Using PBE0@PBE in GPAW 26.7.0, we look for the strain along the line at right angles to a shortest lattice vector under uniaxial stress that brings the ionisation energy of GaS (single layer) to 7.082 eV, within 0.007 eV. The crystal structures were relaxed beforehand with PBE, a different method from the one used for these calculations. Calculations are available at 0, +1.5, +3 and +6 % and at no other settings.

A first calculation at 0 % yields 7.161 eV. The first run was made at an extreme setting, and the result was above the target. This leaves settings on one side only. We therefore try +1.5 % next and obtain 7.121 eV. A straight line through the last two runs reaches the target at about +3.0 %. The nearest available setting is +3 %, which gives 7.082 eV. This meets the tolerance, and the search finishes.